**Matching a chosen defect formation energy among point defects in crystals that contain aluminium: a worked exercise**

There are 13 candidates, all of them point defects in crystals that contain aluminium. We want one with a defect formation energy of 6.7 eV, accurate to 0.3 eV. The calculations use r2SCAN, run in the unnamed code.

We already know the maximum shift of a host atom for every candidate from earlier calculations. They are collected in the following table.

| candidate | crystal structure | defect | max. shift of a host atom (Å) |
|---|---|---|---|
| YAlGa4N6 | Cm | Al interstitial, cell of 37 atoms | 0.439 |
| Al3InN4 | P3m1 | N vacancy (site 3 of 4), cell of 31 atoms | 0.077 |
| Al5GaN6 | Cm | Ga-on-Al antisite (site 3 of 5), cell of 36 atoms | 0.056 |
| AlGa2N3 | Imm2 | N vacancy (next to 1 Al and 3 Ga), cell of 29 atoms | 0.145 |
| TiV3Al2C2 | P3m1 | Al-on-V antisite (site 1 of 3), cell of 32 atoms | 0.050 |
| YScAlGaN4 | Pm | N vacancy (next to 2 Ga, 1 Sc and 1 Y), cell of 31 atoms | 0.120 |
| Al3Ga2InN6 | Pm | N-on-Al antisite (site 3 of 3), cell of 24 atoms | 0.256 |
| CaAl8Au4Si | P4mm | Au-on-Al antisite (site 1 of 4), cell of 28 atoms | 0.102 |
| AlGaCu2S4 | I-4 | Al-on-Ga antisite, cell of 32 atoms | 0.026 |
| Al2CoNi | P2_1 | Al-on-Ni antisite, cell of 32 atoms | 0.137 |
| Sr2AlMoO6 | Fm-3m | O vacancy, cell of 39 atoms | 0.130 |
| Al2O3 | C2/m | O vacancy (site 2 of 3), cell of 59 atoms | 0.140 |
| Zn3Al2Pt3 | Pm | Zn vacancy (next to 3 Al, 6 Pt and 4 Zn), cell of 31 atoms | 0.130 |

Earlier results for point defects in crystals that contain aluminium show a trend. Those with a larger maximum shift of a host atom mostly have a higher defect formation energy. We use this to guide the choice. We start with the N-on-Al antisite in Al3Ga2InN6. The calculation gives 9.1 eV. The last result lies above the target. We pick the O vacancy in Al2O3, since its maximum shift of a host atom of 0.140 Å is smaller. Its result is 6.8 eV. That is close enough to 6.7 eV. This crystal is our answer.